This section determines the strain along [001] under uniaxial stress for which Y6ScAlN8 (C2/m) has a volume per atom of 13.649 Å³, with a tolerance of 0.008 Å³. The calculations were done with SevenNet at the SevenNet-0 level. Only the settings -3, -2, -1 and 0 % can be run.

At -2 %, the calculated value is 13.534 Å³.

So far the value is too low. It is known that stretching a crystal usually gives it more volume. The next setting is therefore -1 %, which gives 13.589 Å³.

A linear estimate from the last two points puts the target near +0.1 %. The run at 0 %, the closest available setting, gives 13.645 Å³.

The result is within the tolerance, so no further runs are needed. Total: three runs.

A complete list of the runs, in order of execution, follows.

```
strain (%)  volume per atom (Å³)
-2                        13.534
-1                        13.589
0                         13.645
```